**Search among bromine-doped crystals for a given change in volume per atom**

Of 11 bromine-doped crystals, the one whose change in volume per atom equals 0.96 % to within 0.10 % is to be identified. Calculations are done singly, with r2SCAN using the unnamed plane-wave code. The table below lists the distance to the site's neighbours of the candidates, taken from previous calculations.

<table>
<tr><th>candidate</th><th>crystal structure</th><th>defect</th><th>mean distance to neighbours (Å)</th></tr>
<tr><td>CdCu2SiTe4</td><td>I-42m</td><td>Br-doped, cell of 32 atoms</td><td>2.7566</td></tr>
<tr><td>GaCuTeSe</td><td>I2_12_12_1</td><td>Br-doped, cell of 32 atoms</td><td>2.7182</td></tr>
<tr><td>CdSe</td><td>rock salt</td><td>Br-doped, cell of 32 atoms</td><td>2.9650</td></tr>
<tr><td>MoP2</td><td>Cmc2_1</td><td>Br-doped, cell of 36 atoms</td><td>2.4343</td></tr>
<tr><td>In4SeS3</td><td>Pm</td><td>Br-doped, cell of 32 atoms</td><td>2.9110</td></tr>
<tr><td>TiO2</td><td>P4_2/mnm</td><td>Br-doped, cell of 48 atoms</td><td>2.4389</td></tr>
<tr><td>NiO</td><td>rock salt</td><td>Br-doped, cell of 32 atoms</td><td>2.3174</td></tr>
<tr><td>InAgS2</td><td>Pna2_1</td><td>Br-doped, cell of 32 atoms</td><td>2.9003</td></tr>
<tr><td>Ge</td><td>diamond</td><td>Br-doped, cell of 54 atoms</td><td>2.7785</td></tr>
<tr><td>CuAsS</td><td>Pnma</td><td>Br-doped, cell of 24 atoms</td><td>2.6337</td></tr>
<tr><td>HfNb3O6</td><td>R-3</td><td>Br-doped, cell of 40 atoms</td><td>2.6531</td></tr>
</table>

Previous results for bromine-doped crystals point to an opposing tendency, namely that a larger distance to the site's neighbours mostly accompanies a smaller change in volume per atom. This informs the choice.

1. For Br-doped CuAsS, the first candidate, the calculation gave 2.92 %.
2. Too high. Following the rule of thumb, Br-doped InAgS2 was chosen next for its larger distance to the site's neighbours of 2.9003 Å, and it gave 2.66 %.
3. The result exceeds the target. The next candidate is therefore Br-doped CdSe, whose distance to the site's neighbours is larger at 2.9650 Å. Its result was 0.95 %.

This identifies the crystal in question, and no further candidates were examined.